# Progress on adjusting share of Ti replaced by Hf to bring the volume per atom of TiH2 (I4/mmm) to a target value

For TiH2 (I4/mmm), the task is to tune the share of Ti replaced by Hf until the volume per atom is 7.2 Å³, within 0.1 Å³. Each setting is calculated with LDA in SIESTA. The calculations can be done at 25, 50, 75 and 100 % and at no other settings.

Our first calculation was done at 50 %. It gives 7.6 Å³.
The value is above the target. With only one point we cannot yet see the direction, so the next run was at 25 %, giving 7.2 Å³.
That result falls inside the tolerance, and the search ends after two runs.